The minimum optical phonon frequency of Ru (hcp) is to be brought to 202.73 cm⁻¹, within 0.70 cm⁻¹, by choosing the biaxial strain in the (10-10) plane. Calculations use PW91 in SIESTA 5.4.2. Only the settings -2.4, -1.6, -0.8 and 0 % are available for calculation.

At 0 %, the first run yields 189.09 cm⁻¹. At the starting setting, which lies at one end of the range, the value came out too low. All remaining candidates lie on one side of this setting. Of these, -1.6 % was run next. Its result is 200.92 cm⁻¹. The direction was right, but the step was short. At -2.4 %, further on, the result is 202.69 cm⁻¹. This is within the tolerance. The search is complete.